## Locating the pressure at which Cr2O3 (R-3c) attains a given mean nearest-neighbour distance

To establish the pressure that gives Cr2O3 (R-3c) a mean nearest-neighbour distance of 1.981 Å (tolerance 0.002 Å), a series of PET-OMat-S calculations was performed with UPET 0.3.1. Runs are available at 0, 2.5, 5, 7.5 and 10 GPa and at no other settings.

The first run was performed at 5 GPa and gave 1.990 Å. The next setting, 7.5 GPa, was selected on physical grounds: the value so far was too high, and pressure usually brings the atoms closer together. This run gave 1.982 Å. The result is within the tolerance, and no further runs were needed. In total the search took two runs.